# Finding the share of Si replaced by Ge that gives SiC (zinc blende) a chosen Debye temperature

At which share of Si replaced by Ge does the Debye temperature of SiC (zinc blende) reach 759 K? We allow a tolerance of 20 K and find the answer with r2SCAN calculations in VASP. The settings available to us are limited to 0, 25, 50, 75 and 100 %, so the search has to stay within these values.

We begin at 0 %. This first run gives 1196 K.

With 50 %, the next run gives 913 K. We chose this setting because the first run, made at one end of the range, gave a value that was too high, which leaves only the settings on one side.

The last two runs define a straight line, and that line reaches the target near 77 %. The closest setting on offer is 75 %. It gives 820 K.

A linear estimate from the last two runs puts the target at about 91 %. The nearest setting we can use is 100 %, which gives 751 K.

Because this is within the tolerance, the search is finished after four runs.

For reference, here are all the runs from this example, listed in the order they were made.

```
share replaced (%)  elastic Debye temperature (K)
0                                            1196
50                                            913
75                                            820
100                                           751
```